Using optB88-vdW in CP2K, we determine at which share of Te replaced by S the mean nearest-neighbour distance of WMoTe4 (P-6m2) comes to 2.450 Å, within 0.010 Å. The data set covers the settings 0, 25, 50, 75 and 100 % and no others.

A first calculation at 50 % yields 2.552 Å. The value is above the target. One run alone does not show the direction, so we try 0 % next and obtain 2.768 Å. A straight line through the last two runs reaches the target at about 74 %. The nearest available setting is 75 %, which gives 2.487 Å. Going on in the same direction, the next calculation is at 100 %. It gives 2.423 Å. Between 75 % and 100 %, two adjacent settings, the computed value passes 2.450 Å, but neither result is within the tolerance. 100 % is the closer one, with 2.423 Å. Interpolating linearly, the target would be reached at about 89 %.